The target is a volume per atom of 24.143 Å³ for Al2InAs2P (I-4m2), with a tolerance of 0.030 Å³. The setting varied is pressure. Each run is a PW91 calculation in Quantum ESPRESSO. Runs are available only at 0, 0.5, 1 and 2 GPa.

First run: 24.318 Å³ at 0 GPa. So far the result is too high. Since pressure lowers the volume per atom, the search moves to 0.5 GPa. The value there is 24.136 Å³.

This is within tolerance. The search ends at 0.5 GPa, with 24.136 Å³, after two runs. Interpolation between the runs puts an exact value of 24.143 Å³ at about 0.481 GPa.